Finding the biaxial strain in the (010) plane that gives RuWO4 (Cmmm) a chosen strain normal to the plane

Using PET-MAD-S 1.6 in UPET 0.3.1, we look for the biaxial strain in the (010) plane that brings the strain normal to the plane of RuWO4 (Cmmm) to 0.778 %, with a tolerance of 0.080 %. The available settings are limited to -2, -1, +1 and +2 %.

We start at −1 % and get 0.413 %. Our current value is too low, and a crystal that is stretched in a plane usually gets thinner across it. The search therefore moves to −2 %, which gives 0.820 %. This run hits the target. At −2 % the value is 0.820 %, and we needed two runs to get there.